At which share of In replaced by Al does GaIn2Sb2P (I-4m2) attain a band gap of 1.808 eV (tolerance 0.040 eV)? This is addressed with PBE0 calculations performed in VASP 6.6.1. Input structures were relaxed with r2SCAN in a separate step. Calculations are available only at the following settings: 0, 25, 50, 75 and 100 %.

The first run, at 75 %, gives 1.640 eV. Too low. To determine the trend, a second run is made at 25 %, yielding 1.278 eV. Taking the last two results as linear gives about 98 % for the target. The nearest available setting is 100 %, with 1.782 eV. The target of 1.808 eV is thus reached within tolerance after three runs.